We have 10 crystals that contain lithium and want one with a band gap of 0.6 eV, allowing 0.1 eV. Calculations with PW91 in GPAW 26.7.0 are made for one candidate at a time.

Earlier calculations have already provided the mean nearest-neighbour distance for all candidates. They are collected in the following table.

```
candidate         structure  mean nearest-neighbour distance (Å)
LiAsSe2                  Cc                                2.495
LiAs                 P4/mmm                                2.848
LiCuCl2                R-3m                                2.572
LiAl3            Cu3Au type                                2.854
Li3In                I4/mmm                                2.941
Li2AsPSe4                P1                                2.433
LiNiIO6                P312                                1.937
BaLiF3     cubic perovskite                                2.188
Li2ZrWO6                 R3                                1.962
Li2HgSn               F-43m                                2.965
```

A useful guide comes from earlier results for crystals that contain lithium. Those with a larger mean nearest-neighbour distance mostly have a smaller band gap, so we pick candidates with this in mind.

Starting with Li2ZrWO6, we obtain 3.2 eV. Too high, then, and so the next candidate should have a larger mean nearest-neighbour distance. We take Li2AsPSe4 (2.433 Å) and find 0.6 eV. This value is within the tolerance, so this crystal is the one we wanted.